# Finding the pressure that gives CaO (rock salt) the required volume per atom

This search finds the pressure that brings the volume per atom of CaO (rock salt) to 13.349 Å³, with a tolerance of 0.090 Å³. All runs were done with PET-OMAD-S in UPET 0.3.1. For this question, the choice is limited to 0, 4, 8 and 12 GPa, since those are the only settings at which runs are possible.

Run 1 is at 0 GPa and yields 13.535 Å³.

The current value is too high, and pressure lowers the volume per atom. This points to 4 GPa as the next setting. The run gives 13.081 Å³.

Neither 0 GPa nor 4 GPa gives a result within the tolerance, although the target of 13.349 Å³ falls between them and no setting lies in between. The nearer one is 0 GPa, with 13.535 Å³. Linear interpolation suggests the target would be reached at about 1.6 GPa.